# The minimum direct gap of crystals of space group R-3 and the choice of a crystal

Among 13 crystals of space group R-3, one with a minimum direct gap of 2.5 eV, within 0.1 eV, is sought. Candidates are calculated one at a time with AM05 in Quantum ESPRESSO 7.5. All structures used here had previously been relaxed with PBEsol. Each candidate's mean atomic mass, known beforehand, is given below.

\begin{tabular}{lr}
\hline
candidate & mean atomic mass (u) \\
\hline
Li8HfO6 & 22 \\
CaMgC2O6 & 18 \\
CaPbC2O6 & 37 \\
Sr2ScTaO6 & 50 \\
CaCdC2O6 & 27 \\
CaTi4P6O24 & 23 \\
Ba2TaBiO6 & 76 \\
Sr2LaTaO6 & 59 \\
Sr2TaAlO6 & 48 \\
CaZnC2O6 & 23 \\
Li3AlH6 & 5 \\
Sr2TaBiO6 & 66 \\
Sc2O3 & 28 \\
\hline
\end{tabular}

Among crystals of space group R-3, a higher mean atomic mass has mostly come with a smaller minimum direct gap in earlier results, which guides the selection. The first candidate is Li3AlH6, with a minimum direct gap of 3.7 eV. Since the result lies above the target, the next candidate should have a higher mean atomic mass. The choice is Sc2O3 (28 u), giving 4.2 eV. Contrary to the rule of thumb, Sc2O3 lies further from the target, which shows that the mean atomic mass does not decide alone. The search continues. Since the result is too high, Sr2TaBiO6 is taken next, with its higher mean atomic mass of 66 u. It gives 2.4 eV. The crystal sought is thus found, its value meeting the target of 2.5 eV within the tolerance.